**Screening crystals that contain tungsten for a target maximum zone-centre phonon frequency without LO shift**

Calculations with PET-OMat-S in UPET, done for one candidate at a time, are used to find which of 13 crystals that contain tungsten has a maximum zone-centre phonon frequency without LO shift of 178.1 cm⁻¹, within 20.0 cm⁻¹.

Known values of mean atomic mass for all candidates:

| candidate | structure | mean atomic mass (u) |
|---|---|---|
| Ba2CeWS6 | P4/mmm | 79.10 |
| HfVW2Si4 | Pm | 88.68 |
| TaNbAl12W2 | Pmmm | 60.33 |
| Ti2TaNbW4 | P2/m | 138.12 |
| TiCo8W3 | P3m1 | 89.24 |
| Hf2VMn4W | R-3m | 101.44 |
| Ta3W | Fm-3m | 181.67 |
| HfAlWC | P-6m2 | 100.33 |
| Ta2Nb2WGe5 | R-3m | 109.47 |
| WMo3N4 | P2/m | 65.96 |
| HfWN2 | Imm2 | 97.59 |
| CuW2 | fluorite | 143.74 |
| TiTa2Nb2WN6 | P-6 | 71.96 |

In earlier results for crystals that contain tungsten, those with a higher mean atomic mass were mostly the ones with a lower maximum zone-centre phonon frequency without LO shift. This is used to pick the next candidate.

For WMo3N4, the first candidate, the result is 599.5 cm⁻¹. Too high. Moving to a higher mean atomic mass, the next choice is CuW2 (143.74 u), which yields 236.2 cm⁻¹. With the value above the target, Ta3W is tried next for its higher mean atomic mass of 181.67 u. The result is 174.4 cm⁻¹. That is close enough to 178.1 cm⁻¹, so the search stops after three runs.